Target: a minimum optical phonon frequency of 709.8 cm⁻¹ for BN (single layer), within 1.0 cm⁻¹. The setting varied is biaxial strain in its plane, and each run uses PET-MAD-S 1.6 in UPET 0.3.1. The choice of setting is confined to 0, +1, +2 and +3 %.

A first run at 0 % yields 696.9 cm⁻¹.

Too low at the first, end-of-range setting. That leaves settings on one side only. The next, +2 %, gives 709.6 cm⁻¹. This is within the tolerance, so the search ends.